I searched for the biaxial strain in the (0001) plane at which the volume per atom of Ga8AsP7 (R3) is 19.442 Å³, give or take 0.040 Å³, using SevenNet-l3i5 in SevenNet. Runs are possible at -2, -1, 0, +1 and +2 % and at no setting in between.

I started at -1 %, which gave 19.254 Å³.

With the current value too low, and given that stretching a crystal usually gives it more volume, the sensible next step was +1 %. It produced 19.681 Å³.

From a linear estimate through the last two runs, the target should be at about -0.1 %. At 0 %, the nearest available setting, the result was 19.467 Å³.

This lands close enough to the target of 19.442 Å³, and the search ended after three runs.